Using PBEsol in VASP 6.6.1, the biaxial strain in the (001) plane was adjusted from run to run to bring the mean nearest-neighbour distance of Sr6ZnRu2O12 (C2/m) to 2.1000 Å, within 0.0007 Å. The available settings are limited to -2.4, -1.2, 0, +1.2 and +2.4 %.

The search begins at 0 %, which yields 2.0948 Å.

Too low so far. To establish the direction, a second point is taken at -2.4 %, which yields 2.1003 Å.

The result falls within the tolerance, which completes the search.

Between the runs, an interpolated estimate for exactly 2.1000 Å is -2.27 %.